Which of 10 crystals of space group Pmm2 that contain carbon has a mean nearest-neighbour distance of 2.212 Å, within 0.003 Å? Candidates are calculated one after another with r2SCAN, run in the unnamed code.

The candidates, with their known mean atomic mass:

| candidate | mean atomic mass (u) |
|---|---|
| NbWC2 | 75.19 |
| NbVCN | 42.47 |
| TaWC2 | 97.20 |
| W2SiC | 101.94 |
| Ta2WMoC4 | 86.22 |
| SiSn4C3 | 67.37 |
| VWC2 | 64.70 |
| RuW2MoC4 | 76.59 |
| SiGe2C | 46.34 |
| Si7C | 26.08 |

Among crystals of space group Pmm2 that contain carbon, a higher mean atomic mass has mostly gone with a larger mean nearest-neighbour distance in earlier results. The choice is guided by this.

The search starts with W2SiC, for which a mean nearest-neighbour distance of 2.282 Å is obtained.

Too high. Next comes NbWC2, whose mean atomic mass is lower (75.19 u). Result: 2.208 Å.

A linear estimate from the last two results places the target near a mean atomic mass of 76.64 u. The closest remaining candidate, RuW2MoC4 at 76.59 u, gives 2.173 Å.

The result for RuW2MoC4 moved away from the target, against the rule of thumb. So the mean atomic mass is not all that counts. The search continues. To bring the result up, TaWC2 is calculated next, with a higher mean atomic mass of 97.20 u. It gives 2.213 Å.

With this, a crystal matching the target of 2.212 Å is identified. The search ends here.